Finding a crystal with a given maximum zone-centre phonon frequency without LO shift among crystals of three elements

Calculations with MACE-MPA-0, run in MACE, are used here to find which of 10 crystals of three elements has a maximum zone-centre phonon frequency without LO shift of 647 cm⁻¹, within a tolerance of 20 cm⁻¹, testing one candidate at a time. The starting point is the bulk modulus of each candidate, which earlier calculations have already supplied:

```
candidate  structure  bulk modulus (GPa)
NiPdSn8         C222                56.3
Zr4PtSi3          Pm               136.9
InPbO2        P4/mmm                69.4
Al6AsP5           Cm                77.2
MgNbC2        P4/mmm               208.5
GaAlSb2       Pmc2_1                51.1
Cu3AgPt2          Pm               165.2
Ta5CrC6         Cmmm               351.7
Fe4CoNi3         R3m               158.2
BaLaBi        I4/mmm                26.3
```

For crystals of three elements, earlier results suggest a useful rule: where the bulk modulus is higher, the maximum zone-centre phonon frequency without LO shift is mostly higher too. This helps decide which candidate to try. The first candidate is BaLaBi, whose maximum zone-centre phonon frequency without LO shift comes out at 84 cm⁻¹. This is too low, so the next candidate should have a higher bulk modulus: Ta5CrC6, with 351.7 GPa. It gives 642 cm⁻¹. With this, the target of 647 cm⁻¹ is met within the tolerance, and the search among the crystals is over.